**The biaxial strain in the (110) plane required for a prescribed maximum zone-centre phonon frequency without LO shift in AlAs (zinc blende)**

At which biaxial strain in the (110) plane does AlAs (zinc blende) attain a maximum zone-centre phonon frequency without LO shift of 360.2 cm⁻¹ within 0.6 cm⁻¹? I address this question with PBEsol in Quantum ESPRESSO. Calculations were feasible at -0.75, 0, +0.75 and +1.5 % and at no other setting.

My first run, at 0 %, gives 354.3 cm⁻¹. The value lies below the target. With only one point I cannot tell the direction, so I try +1.5 % next and obtain 348.0 cm⁻¹. From a linear estimate based on the last two runs, I expect the target near -1.40 %. I run the closest available setting, -0.75 %, and obtain 359.9 cm⁻¹. This is close enough to 360.2 cm⁻¹ to meet the tolerance, and I stopped there.